The aim was to find which of 14 crystals of three elements has a formation energy of -1.381 eV/atom, within 0.070 eV/atom. Candidates were calculated one after another using PBE in CP2K. The table below gives the known mean atomic mass for each candidate.

\begin{tabular}{lr}
\hline
candidate & mean atomic mass (u) \\
\hline
CaZn2Si2 (P4/nmm) & 45.4 \\
Y2InSn5 (I4/mmm) & 110.8 \\
CoRu2Si6 (Immm) & 47.7 \\
Ba2MnS3 (P-6) & 71.0 \\
Y2AlN3 (P-3m1) & 41.1 \\
CaTi4O8 (R-3m) & 27.7 \\
MgCdTe2 (P-4m2) & 98.0 \\
Ni8Si7Ge (R3) & 46.2 \\
HfTiSe4 (I-4m2) & 90.4 \\
NbCuO3 (R3c) & 40.9 \\
TiNbSi2 (Pmm2) & 49.2 \\
Mn4PdPt (R-3m) & 86.9 \\
GaIn2Sb3 (Cc) & 110.8 \\
Hg2SeS (P-4m2) & 128.1 \\
\hline
\end{tabular}

In earlier results for crystals of three elements, crystals whose mean atomic mass is higher mostly have a higher formation energy. We rely on this trend when selecting candidates.

The first candidate was Mn4PdPt, with a formation energy of 0.176 eV/atom.

With the result above the target, we turned to CaTi4O8, whose mean atomic mass of 27.7 u is lower. It yielded -2.969 eV/atom.

A linear estimate from the last two results places the target near a mean atomic mass of 57.6 u. The closest remaining candidate is TiNbSi2 (49.2 u), which gave -0.445 eV/atom.

A linear estimate based on the last two results points to a mean atomic mass of about 41.2 u. The next candidate was therefore Y2AlN3, at 41.1 u, which gave -1.420 eV/atom.

It is therefore the crystal that was looked for. The search required four runs.